Runs with HSE06@PBE in GPAW are used to determine the biaxial strain in the (111) plane at which Si3N4 (I-43d) has a band gap of 5.503 eV, within 0.003 eV. These calculations start from structures that had already been relaxed with PBE. The settings open to calculation are limited to -1, -0.5, 0, +0.5 and +1 %.

At -0.5 %, the first calculation gives 5.510 eV. This is too high, and a single run does not show which way to move, so a second run is made at -1 %. It gives 5.522 eV. A straight line through the last two runs reaches the target at about -0.21 %. The nearest available setting is 0 %, which gives 5.503 eV. This lies within the tolerance, so the search ends here.